### Finding a target ionisation energy among films that contain bismuth

The task: find, among 12 films that contain bismuth, a crystal whose ionisation energy equals 6.0 eV to within 0.1 eV. PBE calculations in SIESTA 5.4.2 handle one candidate at a time.

We start from the band gap of the candidates, which earlier calculations provide and the following table shows.

```
candidate         crystal structure                    film  band gap (eV)
Sc2BiN3(010)                   Immm                   7.2 Å           0.47
SrCa2BiP(110)                P4/mmm                  12.3 Å           0.25
Sc2BiBrO4(101)               P4/mmm                   7.2 Å           2.84
Bi2SO2(101)                  I4/mmm                   7.4 Å           1.82
BiSeI(010)                     Pnma                   4.2 Å           2.06
NaBiTe2(11-20)                 R-3m                   9.0 Å           1.13
NbSi2BiO8(100)                I-4m2                   6.9 Å           2.11
InBi(110)               zinc blende                   4.8 Å           0.83
Ga2InBi3(100)                 I-4m2                   4.6 Å           0.61
Y2ScBiN4(11-20)                   –  8 Å, Bi at the surface           1.42
Mg3Bi2(11-20)                 P-3m1                   4.7 Å           1.14
Ga4BiSbP2(11-20)                  –  8 Å, Bi at the surface           0.81
```

Earlier results on films that contain bismuth guide the search. In that group, crystals whose band gap is larger mostly have a higher ionisation energy. We start with Ga4BiSbP2(11-20), which gives 4.2 eV. We need a larger band gap and take BiSeI(010), with 2.06 eV. It returns 5.9 eV. That matches the target 6.0 eV within the tolerance, and the search stops at this crystal after two runs.